Goal: find a crystal among 14 sheets that contain selenium with an effective hole mass of 2.466 mₑ ± 0.090 mₑ. Each candidate gets its own LDA run in GPAW 26.7.0. These runs start from structures that r2SCAN+D3(BJ) had already relaxed. For each candidate, the minimum direct gap from earlier calculations is as follows.

```
candidate            form  minimum direct gap (eV)
Ga2SeS           3 layers                     1.36
WMoSe4       single layer                     1.48
HfSe2            4 layers                     1.22
ZrHf4Se10        2 layers                     0.83
Hf3Se5S          2 layers                     1.26
MoSe2            4 layers                     1.30
Sn2SeS3          3 layers                     0.93
GaSe             3 layers                     1.20
Zr2Se3S      single layer                     0.47
Hf3SeS5          3 layers                     1.42
HfPtSe2S2    single layer                     0.88
Bi3SbTe3Se3      2 layers                     0.50
Sn4Se7S      single layer                     0.85
Ga4Se3S          2 layers                     1.57
```

Past results on sheets that contain selenium point one way. A larger minimum direct gap usually comes with a larger effective hole mass, and that helps decide what to try.

Candidate 1 is HfSe2, with an effective hole mass of 0.161 mₑ.

The result is below the target, so the next candidate should have a larger minimum direct gap. Ga4Se3S has 1.57 eV and comes out at 2.504 mₑ.

So this crystal is the one, and no further candidates need checking.